Setting the lattice parameter b of NbW3Se8 (Pm) by share of Se replaced by S

We looked for the share of Se replaced by S that brings the lattice parameter b of NbW3Se8 (Pm) to 3.334 Å (tolerance 0.005 Å), calculating with rev-vdW-DF2 in CP2K 2026.2. Calculations can only be run at the following settings: 0, 12.5, 62.5, 75 and 100 %.

We started at 62.5 %, which gives 3.268 Å. Too low, but a single run gives no direction, so we added a run at 100 %. It gives 3.243 Å. The result moved away from the target, so the next run is at 12.5 %, in the opposite direction, giving 3.317 Å.

Right direction, not far enough: the run at 0 % yields 3.336 Å. Close enough to 3.334 Å, so the search is complete. Interpolated between the runs, 1.3 % would give 3.334 Å exactly.